# Selecting from films that contain tantalum for a required density of states near the Fermi level

The aim is to find which of 13 films that contain tantalum has a density of states near the Fermi level of 1.12 states/eV per atom to within 0.03 states/eV per atom. Candidates are taken one at a time and calculated with PBEsol in the unnamed plane-wave code.

From earlier calculations, the mean nearest-neighbour distance of each candidate is already known. The values are listed below.

| candidate | crystal structure | film | mean nearest-neighbour distance (Å) |
|---|---|---|---|
| Zr2TaSiC4(11-20) | P3m1 | 8.5 Å | 1.999 |
| ZrTa4C5(100) | C2/m | 4.6 Å | 2.042 |
| TaWMo(100) | – | 8 Å, Mo at the surface | 2.603 |
| Ta3WMo2(010) | Amm2 | 4.8 Å | 2.543 |
| HfTa4C5(100) | C2/m | 9.1 Å | 2.104 |
| Hf3TiTa2Si4(100) | – | 14 Å, Ti at the surface | 2.546 |
| TaW2Si6(100) | C2/m | 4.0 Å | 2.427 |
| Ta18Al19Si2(10-11) | – | 13 Å, Si at the surface | 2.618 |
| TaAlCo2(110) | Heusler | 4.2 Å | 2.397 |
| TaWMo3(010) | Cm | 8.9 Å | 2.655 |
| Ta2N(11-20) | P-31m | 10.5 Å | 2.107 |
| Ta8Pd(100) | I4/mmm | 9.6 Å | 2.752 |
| TiTaCN(11-20) | R3m | 6.1 Å | 2.047 |

Among films that contain tantalum, a larger mean nearest-neighbour distance mostly goes with a higher density of states near the Fermi level, according to earlier results. This guided which candidate to try next.

The search begins with ZrTa4C5(100). Its density of states near the Fermi level is 0.58 states/eV per atom. Too low, so we move to a larger mean nearest-neighbour distance. The candidate Hf3TiTa2Si4(100) has 2.546 Å and gives 0.74 states/eV per atom. The result is below the target. We therefore pick Ta8Pd(100), whose mean nearest-neighbour distance is larger at 2.752 Å, and obtain 1.09 states/eV per atom. This is within the tolerance of the target value, so this crystal is the one we wanted and no further candidates need to be checked.